**Finding the biaxial strain in the (10-10) plane that gives ZrTi4N5 (R-3m) a wanted density**

We want the density of ZrTi4N5 (R-3m) to be 5.850 g/cm³, within 0.009 g/cm³, and vary the biaxial strain in the (10-10) plane to get there. The calculations use PET-OMat-S in UPET 0.3.1. The available settings are -0.8, 0, +0.8 and +1.6 %. Runs at other values are not possible.

Run 1 is at 0 %. It gives 5.789 g/cm³. So far the result is too low. From physics we know that stretching a crystal usually lowers its density. Following that, the next run is at -0.8 %, which gives 5.846 g/cm³. This is within the tolerance, so the search stops here.